Target: ionisation energy of 6.026 eV (tolerance 0.100 eV). Candidates: 11 films that contain sodium. Method: PBE, VASP 6.6.1, one candidate per run. Earlier calculations give the following band gap for each candidate.

| candidate | crystal structure | film | band gap (eV) |
|---|---|---|---|
| KNaCl2(110) | – | 8 Å, K at the surface | 4.35 |
| NaS2(110) | I-42d | 3.4 Å | 2.34 |
| Cs2RbNaI4(11-20) | – | 11 Å, Na at the surface | 3.35 |
| NaLiSe(110) | – | 10 Å, Li at the surface | 2.27 |
| KNa2Cl3(110) | – | 8 Å, Na at the surface | 3.41 |
| Na2Ag2TeO(100) | Cmm2 | 16.3 Å | 1.58 |
| Na2Li4Te3(111) | – | 11 Å, Na at the surface | 1.63 |
| Na2MnCl4(010) | Pbam | 6.0 Å | 2.05 |
| KNaTe(001) | Pnma | 9.4 Å | 1.79 |
| NaLaO2(110) | I4_1/amd | 10.2 Å | 1.88 |
| Na3AsS4(001) | P-42_1c | 14.4 Å | 1.74 |

In earlier results for films that contain sodium, band gap and ionisation energy mostly rise together: a larger band gap means a higher ionisation energy. This informs which candidate is tried. First calculated: Na2MnCl4(010), with an ionisation energy of 5.411 eV. Below target. A candidate with a larger band gap is taken: NaLiSe(110), band gap = 2.27 eV, giving 5.247 eV. The result for NaLiSe(110) moved away from the target, contrary to the rule of thumb. Band gap is therefore not the only factor. Since the value is below the target, Cs2RbNaI4(11-20) is chosen for its larger band gap (3.35 eV). Result: 5.391 eV. The value is too low. KNa2Cl3(110), whose band gap is larger at 3.41 eV, is calculated next and gives 6.047 eV. The crystal sought has been found, after four runs.